We want to find the biaxial strain in the plane normal to [111] at which the volume per atom of InP (zinc blende) comes to 26.66 Å³, to within 0.05 Å³, using r2SCAN calculations in the unnamed plane-wave code. The setup allows runs at 0, +1.25, +1.67, +2.08 and +2.5 % only, and nothing in between.

A first run at +2.08 % yields 26.53 Å³. Our current value was too low. Physics helps here: stretching a crystal usually gives it more volume. That fixes the side of the next setting, +2.5 %, and the run there gave 26.69 Å³. This result is inside the tolerance, so the search is complete.